For GeO2 (rutile), which strain along [100] under uniaxial stress gives a density of 6.186 g/cm³ within 0.004 g/cm³? Calculations with rigid-ion Morse in LAMMPS 22 Jul 2025 decide. Only the settings -1, 0, +1 and +2 % are available for calculation.

Starting at 0 %: 6.158 g/cm³. It is known that stretching a crystal usually lowers its density. With the value too low, the search moves to −1 %, which gives 6.186 g/cm³. The result lies within the tolerance around the target 6.186 g/cm³. The search stops after two runs.